## Finding the strain along [010] under uniaxial stress that gives Co3Ni2Si10 (C2/m) the wanted uniaxial stress

Let's find, for Co3Ni2Si10 (C2/m), the strain along [010] under uniaxial stress at which the uniaxial stress is -5.885 GPa, allowing 0.600 GPa either way. The calculations are done with PBE in VASP 6.6.1. Our options for the calculation are -3, -1.5, +1.5 and +3 %. Any answer has to be one of these.

First we try -1.5 %, which gives -2.960 GPa.
Here is the reasoning. The value is too high, and more stretching needs more tensile stress. Following that, we pick -3 % and get -5.881 GPa.
Here the result is inside the tolerance, and the search is done after two runs.